We looked for a crystal among 13 crystals of two elements whose density is 6.9 g/cm³, with a tolerance of 0.2 g/cm³. Each candidate was calculated in turn with PBEsol in GPAW.

To guide the search, the table shows the known mean atomic mass of each candidate.

<table>
<tr><th>candidate</th><th>structure</th><th>mean atomic mass (u)</th></tr>
<tr><td>Al6In</td><td>C2/m</td><td>39.5</td></tr>
<tr><td>Al2Ru</td><td>antifluorite</td><td>51.7</td></tr>
<tr><td>MgTe</td><td>P6_3mc</td><td>76.0</td></tr>
<tr><td>TiAl</td><td>P4/nmm</td><td>37.4</td></tr>
<tr><td>LaSn3</td><td>Cu3Au type</td><td>123.8</td></tr>
<tr><td>FeRh</td><td>CsCl type</td><td>79.4</td></tr>
<tr><td>SnC</td><td>zinc blende</td><td>65.4</td></tr>
<tr><td>AgP2</td><td>P2_1/c</td><td>56.6</td></tr>
<tr><td>MgRu2</td><td>cubic Laves</td><td>75.5</td></tr>
<tr><td>LaBi</td><td>CsCl type</td><td>173.9</td></tr>
<tr><td>NbCo</td><td>WC type</td><td>75.9</td></tr>
<tr><td>VP2</td><td>C2/m</td><td>37.6</td></tr>
<tr><td>V2O3</td><td>R-3m</td><td>30.0</td></tr>
</table>

Earlier results for crystals of two elements show that those with a higher mean atomic mass mostly have a higher density. We used this to guide which candidate to try. We started with V2O3, which gives 2.7 g/cm³. Since this is too low, the next candidate should have a higher mean atomic mass. We chose FeRh (79.4 u) and got 10.0 g/cm³. Following a straight line through the last two points, the target should be at a mean atomic mass of roughly 58.4 u. AgP2 (56.6 u) is the closest remaining candidate, and it gives 5.1 g/cm³. A straight line through the last two results puts the target at a mean atomic mass of about 65.0 u. Of the candidates left, SnC comes nearest (65.4 u), and it gives 6.8 g/cm³. This matches 6.9 g/cm³ within the tolerance, so the search is over.